At what biaxial strain in the (0001) plane does the density of ZnHgSeS (R3m) come to 5.999 g/cm³, within a tolerance of 0.010 g/cm³? This is settled by calculations at the PBE level in GPAW. Calculations are, however, available only at 0, +1, +2 and +3 %, so the answer must be drawn from these settings alone.

We begin at 0 %, which gives 6.235 g/cm³. It is known that stretching a crystal usually lowers its density. As the result obtained so far is too high, the search moves accordingly to +2 %, where the value is 6.079 g/cm³.

Taking the last two results to lie on a straight line gives an estimate of about +3.0 %, and the run is made at the nearest available setting, +3 %. It gives 6.002 g/cm³. The target of 5.999 g/cm³ is thereby met to within the tolerance, and the search stops here.

The calculations just described are summarised, run by run and in the order performed, in the following table.

| strain (%) | density (g/cm³) |
|---|---|
| 0 | 6.235 |
| 2 | 6.079 |
| 3 | 6.002 |